The aim is to find the strain along the line at right angles to a shortest lattice vector under uniaxial stress that brings the density of states near the Fermi level of WMo2SnTe8 (single layer) to 0.525 states/eV per atom, with a tolerance of 0.004 states/eV per atom. Runs were done with PBE+D3(BJ) in GPAW. Calculations can be carried out at 0, +0.75, +1.5 and +2.25 % only.

The first run, at 0 %, gives 0.445 states/eV per atom. A result that is too low at the edge of the range leaves only one direction open. Accordingly, +0.75 % was chosen next, giving 0.471 states/eV per atom. A straight line through the last two runs reaches the target at about +2.31 %. The nearest available setting is +2.25 %, which gives 0.526 states/eV per atom. With this, the tolerance is satisfied and the search was stopped.